At which pressure does the density of MgSn5O6 (P4mm) reach 5.84 g/cm³, within 0.07 g/cm³? Calculations with r2SCAN+D3(BJ) in VASP 6.6.1 are used to find it. No settings other than 0, 2, 4, 6 and 8 GPa can be run.

The search begins at 8 GPa, which gives 6.70 g/cm³. The search moves to 4 GPa, because the value is too high and pressure raises the density. At 4 GPa the result is 6.31 g/cm³. From the last two runs, a linear estimate gives roughly -0.8 GPa. The closest setting that can be used is 0 GPa. It yields 5.71 g/cm³. Next is 2 GPa, between 0 GPa and 4 GPa, whose results enclose the target. It gives 6.06 g/cm³. No setting meets the tolerance. 0 GPa and 2 GPa are neighbours and bracket the target of 5.84 g/cm³, but neither result is close enough. The closest is 0 GPa, with 5.71 g/cm³. Linear interpolation between the two reaches 5.84 g/cm³ at about 0.7 GPa.